We sought the pressure at which the volume per atom of ZnO (wurtzite) reaches 11.413 Å³, within 0.030 Å³. The volume per atom was calculated with PBEsol in VASP 6.6.1. Only 0, 2, 4, 6 and 8 GPa are available as settings for the runs.

We started at 0 GPa. This gives 11.857 Å³. The current result is too high. Because pressure lowers the volume per atom, the search moved to 2 GPa, which gave 11.702 Å³. A straight line through the last two runs points to about 5.7 GPa. The run at 6 GPa, the nearest setting, gives 11.418 Å³. The result is close enough to 11.413 Å³, so no further runs were needed.